We ask at which pressure the volume per atom of ScCuS2 (P3m1) reaches 18.34 Å³, within 0.06 Å³, and answer this with calculations using PBE in SIESTA. We restrict the runs to 0, 1.5, 3 and 6 GPa, and no intermediate settings are computed.

The search starts at 0 GPa, where the result is 18.61 Å³. The search now has a value that is too high. Because pressure lowers the volume per atom, it turns to 1.5 GPa, and this run produces 18.30 Å³. This meets the target of 18.34 Å³ within the tolerance, so no further runs are needed.